Target: a heat capacity at 300 K of 22.85 J/(K·mol of atoms), within 0.30 J/(K·mol of atoms). Candidates: 14 crystals with the rock-salt structure. Each is calculated with PET-OMAD-S in UPET 0.3.1, one at a time. For each candidate, the mean atomic mass is known in advance. The values are:

| candidate | mean atomic mass (u) |
|---|---|
| TiB | 29 |
| ScS | 39 |
| SnAs | 97 |
| TlBr | 142 |
| SrTe | 108 |
| ScN | 29 |
| CdO | 64 |
| NaF | 21 |
| YN | 51 |
| BaS | 85 |
| YSb | 105 |
| LiI | 67 |
| ZrC | 52 |
| HfN | 96 |

Earlier data on crystals with the rock-salt structure show a trend. A higher mean atomic mass mostly comes with a higher heat capacity at 300 K.

The search begins with YSb. The calculated heat capacity at 300 K is 24.46 J/(K·mol of atoms). The value is above the target, so we pick a lower mean atomic mass. BaS has 85 u and gives 24.46 J/(K·mol of atoms). Too high. Next is CdO, whose mean atomic mass is lower at 64 u. The result is 22.86 J/(K·mol of atoms). This crystal is the one that was looked for.